Aim: among 11 crystals that contain germanium, find one with a formation energy of -1.0111 eV/atom, within 0.0800 eV/atom. Candidates are calculated one by one with SevenNet-l3i5 in SevenNet 0.13.0. Candidates and their volume per atom from prior calculations:

| candidate | structure | volume per atom (Å³) |
|---|---|---|
| Ge2As2Te4S | Cm | 27.940 |
| W3Si5Ge | Fmm2 | 13.996 |
| Ge9Sn | Imm2 | 24.784 |
| GeC3O8 | C2 | 9.385 |
| HgGeSnO | R3m | 24.596 |
| ZrHfGe2O8 | I-4m2 | 12.005 |
| Mg2GeSnO6 | C2/m | 10.420 |
| Si2GeSn | R3m | 24.590 |
| HfNi2PdGe2 | P4mm | 14.882 |
| Si3Ge3N8 | R3 | 10.652 |
| Rh6GePb | P-6m2 | 15.375 |

The choice of candidate relies on earlier results for crystals that contain germanium, in which a larger volume per atom mostly came with a higher formation energy.

For W3Si5Ge, calculated first, the result is -0.2849 eV/atom.

Since the value is above the target, GeC3O8 follows, with its smaller volume per atom of 9.385 Å³. It gives -1.0089 eV/atom.

The target was -1.0111 eV/atom, and this crystal meets it. Search stopped after two runs.